A worked search: band gap across crystals that contain strontium

The task is to find a crystal with a band gap of 2.885 eV among 14 crystals that contain strontium. A result within 0.100 eV counts. We run PBE in GPAW, one candidate at a time. The table below lists the volume per atom for each candidate. These values come from earlier calculations.

| candidate | structure | volume per atom (Å³) |
|---|---|---|
| BaSr3S4 | Pm-3m | 29.4 |
| SrSi2 | P6/mmm | 23.2 |
| SrCaHf2O6 | P4/mmm | 14.2 |
| Sr2TiSnO6 | Amm2 | 13.2 |
| BaSrHf2O6 | Cmmm | 14.6 |
| SrCaTiSnO6 | Pmmm | 12.8 |
| SrLaNiO4 | Cmcm | 13.2 |
| SrSi2 | I4/mmm | 28.6 |
| SrMgSe2 | R-3m | 25.8 |
| Sr2ZrGeO6 | Fm-3m | 12.8 |
| Sr4Sn3 | I-43d | 37.4 |
| Sr2ZrVS6 | P-3m1 | 23.0 |
| NaSrP | P-62m | 25.7 |
| SrAgSeCl | P4/nmm | 24.9 |

Here a rule from crystals that contain strontium helps. As the volume per atom goes up, the band gap mostly goes down in these crystals. We choose accordingly.

1. The first candidate is SrLaNiO4. Its band gap comes out at 0.000 eV.
2. With the result below the target, the search moved to SrCaTiSnO6, whose volume per atom is smaller at 12.8 Å³, and obtained 2.838 eV.

So this is the crystal that matches the target of 2.885 eV. The search ends.